## Searching crystals of three elements for a chosen volume per atom

In this example, the question is which of 8 crystals of three elements has a volume per atom of 15.302 Å³, within 0.500 Å³. We calculate the volume per atom for one candidate at a time, using PBE in CP2K 2026.2.

The mean atomic mass of each candidate is already known, as listed in the table below.

```
candidate	mean atomic mass (u)
Al2CoNi (Cmmm)	42.90
Si6GeSn5 (P31m)	69.56
LuMg6Sc (P-6m2)	45.72
Mg4HfN4 (P-43m)	36.86
Ti2SnC (P6_3/mmc)	56.61
MgSiN2 (R3m)	20.10
Mn2TeS (P-6m2)	67.38
TaVO5 (Pmm2)	44.56
```

What do earlier results for crystals of three elements tell us? Mostly, a higher mean atomic mass goes together with a larger volume per atom, and we will let this guide the choice.

1. To start, we calculate Mn2TeS and obtain 20.159 Å³.
2. The value lies above the target. A crystal with a lower mean atomic mass is therefore next: Ti2SnC, whose mean atomic mass is 56.61 u. It gives 15.181 Å³.

This is the crystal we were looking for, so the search is finished.